This entry tracks a search over biaxial strain in the (001) plane for BaCu2O2 (I4_1/amd). The target is a density of 5.71 g/cm³ within 0.01 g/cm³, and each run uses optB88-vdW in SIESTA. Of all possible settings, only 0, +1, +2 and +3 % can be used in a run.

At 0 %, the first calculation returns 5.85 g/cm³. Because stretching a crystal usually lowers its density, a value that is too high means stepping toward +1 %. Result: 5.79 g/cm³. Fitting a straight line to the last pair of runs points to about +2.3 %. At +2 %, the nearest setting on offer, the result is 5.72 g/cm³. Close enough to 5.71 g/cm³. Done after three runs.